Target for this search: a density of 5.71 g/cm³ for Zn2CdHgSe4 (P3m1), within 0.01 g/cm³, set by choosing the biaxial strain in the (11-20) plane. The runs are done with MACE-MPA-0 in MACE 0.3.16. We can run the calculations at -1, 0, +1 and +2 %, and at no other settings.

Starting at 0 %, the calculation gives 5.83 g/cm³.

The value so far is too high. Because stretching a crystal usually lowers its density, the next run uses +1 %, which gives 5.77 g/cm³.

Next, +2 % is chosen as the setting nearest to +2.0 %, where a straight line through the last two runs meets the target. It gives 5.70 g/cm³.

Here the result falls within the tolerance around the target 5.71 g/cm³, and the search ends.